This page tracks a search through 11 crystals of four elements for a density of 4.7 g/cm³ within 0.2 g/cm³, with each candidate calculated separately in VASP at the PBE level. Below, each candidate is shown with its mean atomic mass, known beforehand.

```json
[
  {"candidate": "La3Ti2N3O4", "structure": "I-4m2", "mean atomic mass (u)": 52},
  {"candidate": "Mg4ZnTe3S2", "structure": "R3m", "mean atomic mass (u)": 61},
  {"candidate": "TiTa2Si4Ge2", "structure": "C2", "mean atomic mass (u)": 74},
  {"candidate": "Na2LiFeF6", "structure": "P-3m1", "mean atomic mass (u)": 22},
  {"candidate": "Ga5AsP2N2", "structure": "R3m", "mean atomic mass (u)": 51},
  {"candidate": "Na5SrCaP3", "structure": "I-4m2", "mean atomic mass (u)": 34},
  {"candidate": "Hf2Pt2SeS7", "structure": "Cm", "mean atomic mass (u)": 88},
  {"candidate": "Zr2Ta4WC7", "structure": "Cm", "mean atomic mass (u)": 84},
  {"candidate": "Cs2CaHgF6", "structure": "Fm-3m", "mean atomic mass (u)": 62},
  {"candidate": "MgCu2SnSe4", "structure": "C2/m", "mean atomic mass (u)": 73},
  {"candidate": "Si4GeSnC4", "structure": "Cm", "mean atomic mass (u)": 35}
]
```

Since earlier results for crystals of four elements show that those with a higher mean atomic mass mostly have a higher density, we let the mean atomic mass guide which candidate comes next.

1. A first calculation for TiTa2Si4Ge2 gives a density of 8.2 g/cm³.
2. The target lies below this value. The next crystal should have a lower mean atomic mass, and Ga5AsP2N2, at 51 u, is chosen. Its result is 4.8 g/cm³.

This is the crystal we were looking for, so the search ends here, after two runs.